**The bulk modulus of crystals that contain calcium and the search for a wanted value**

Which of 11 crystals that contain calcium has a bulk modulus of 33.45 GPa, within 4.00 GPa? To answer this, PBEsol calculations are run in the unnamed plane-wave code on one candidate after another.

Earlier calculations give the formation energy for each candidate, as shown in the following table.

```
candidate      structure  formation energy (eV/atom)
CaGe3Se2S2        P4/mmm                     −0.6828
SrCa5GeSnO2         Amm2                     −1.6325
Ca5Br8Cl2           P4/n                     −2.2291
Ca6AuSiN2          Fm-3m                     −0.7544
Ba2CaNb4PbO12     I4/mmm                     −2.6977
Ca3HgO4           P4/mmm                     −2.3606
Ca3La3Cd2           R-3m                     −0.0724
Ca6GeSnO2         P4/mmm                     −1.6650
CaPdBN            P4/nmm                     −0.9873
CaCu2SiSeS3           Cm                     −0.8454
SrCa2F6            P-3m1                     −3.9451
```

The choice was guided by a trend seen in earlier results for crystals that contain calcium, namely that a higher formation energy mostly comes with a lower bulk modulus.

The first calculation is made for Ca6GeSnO2 and gives 61.51 GPa.

Since the result lies above the target, the next candidate should have a higher formation energy. This is CaPdBN, with −0.9873 eV/atom, and its calculation gives 133.10 GPa.

For CaPdBN, the value moved away from the target rather than towards it. The formation energy therefore does not determine the outcome on its own, and the search goes on. With the result too high, Ca3La3Cd2 is chosen next for its higher formation energy of −0.0724 eV/atom. It gives 29.99 GPa.

This crystal is therefore the one that was sought, found after three runs.